### Choice of biaxial strain in its plane for a target minimum optical phonon frequency of AgBP2S6 (single layer)

Target: a minimum optical phonon frequency of 36.9 cm⁻¹ for AgBP2S6 (single layer), within 0.5 cm⁻¹. The biaxial strain in its plane is varied, and each run is calculated with PBE in the unnamed plane-wave code. Calculations are available only at -1.5, -0.75, 0, +0.75 and +1.5 %.

Starting at 0 %, the result is 39.2 cm⁻¹. Since the value is too high and one point gives no direction, -0.75 % is tried next, giving 41.3 cm⁻¹. A straight line through the two latest results meets the target near +0.82 %, so +0.75 % is run next. It gives 36.7 cm⁻¹. At +0.75 %, with 36.7 cm⁻¹, the target is met. In total, three runs were needed.